Which share of Te replaced by Se gives BiSbTe3 (R3m) the wanted formation energy

Runs with LDA in GPAW are used to locate the share of Te replaced by Se at which the formation energy of BiSbTe3 (R3m) equals −0.307 eV/atom, within 0.007 eV/atom. Settings that can be run are limited to 0, 33.3, 66.7 and 100 %.

First run at 66.7 %: −0.275 eV/atom. Result too high, direction unknown from one point. Run at 33.3 % gives −0.202 eV/atom. That step went the wrong way. At 100 % the result is −0.306 eV/atom. That meets the target −0.307 eV/atom within tolerance. Search stopped after three runs.